Of 9 crystals that contain indium, I want the one whose formation energy is −2.5487 eV/atom, within 0.1000 eV/atom. Calculations with LDA in VASP are done for one candidate at a time. Earlier calculations provide the volume per atom for all candidates, listed here.

| candidate | volume per atom (Å³) |
|---|---|
| ScInSi2O7 (C2) | 11.5 |
| In4Sb2AsP (Aem2) | 29.7 |
| Al3In2CuO8 (Cm) | 10.8 |
| Y6ScInN8 (C2/m) | 13.4 |
| Y6InBN8 (C2/m) | 14.3 |
| InCuTe2 (P4/mmm) | 23.9 |
| Zn2InAgSe4 (Pm) | 24.0 |
| AlGa3In2Sb6 (P3m1) | 29.9 |
| In3BN4 (Cm) | 12.5 |

For crystals that contain indium, earlier results suggest that a larger volume per atom mostly goes with a higher formation energy, and the choice of candidates follows this. I start with In3BN4, which gives −0.1390 eV/atom. The result is above the target. I turn to a crystal with a smaller volume per atom, Al3In2CuO8 (10.8 Å³), which gives −2.5036 eV/atom. This is the crystal that was looked for, so the search ends here.